The task: among 11 bismuth-doped crystals, find one with a substitution energy of 7.48 eV, within 0.20 eV. Each candidate takes an r2SCAN calculation in VASP, run one after another. The table below lists the distance to the site's neighbours of every candidate, taken from earlier calculations.

```
candidate  crystal structure                      defect  mean distance to neighbours (Å)
SrSnB2O6                 R-3  Bi-doped, cell of 40 atoms                            2.224
ZrTiO4                  P2/c  Bi-doped, cell of 24 atoms                            2.374
Nb2VCN2                P-6m2  Bi-doped, cell of 24 atoms                            2.371
MgZn3O4                 P3m1  Bi-doped, cell of 32 atoms                            2.226
ZnCdSe2                 P3m1  Bi-doped, cell of 32 atoms                            2.748
Si3Sn2C                 P3m1  Bi-doped, cell of 24 atoms                            2.870
TaNbCN                  R-3m  Bi-doped, cell of 32 atoms                            2.365
MgTe               NiAs type  Bi-doped, cell of 48 atoms                            2.990
SrO                rock salt  Bi-doped, cell of 32 atoms                            2.486
Ti2NbN3               I4/mmm  Bi-doped, cell of 30 atoms                            2.312
SiGe                wurtzite  Bi-doped, cell of 36 atoms                            2.650
```

Earlier results for bismuth-doped crystals show that those with a larger distance to the site's neighbours mostly have a lower substitution energy. We use this to guide the choice.

1. The first candidate is Bi-doped MgTe, with a substitution energy of 2.61 eV.
2. That is too low, so the next crystal should have a smaller distance to the site's neighbours: Bi-doped SrO, with 2.486 Å. It gives 6.21 eV.
3. A straight line through the last two results puts the target at a distance to the site's neighbours of about 2.308 Å. Of the crystals left, Bi-doped Ti2NbN3 (2.312 Å) comes nearest, and it gives 7.55 eV.

That matches 7.48 eV closely enough, and we have found our crystal.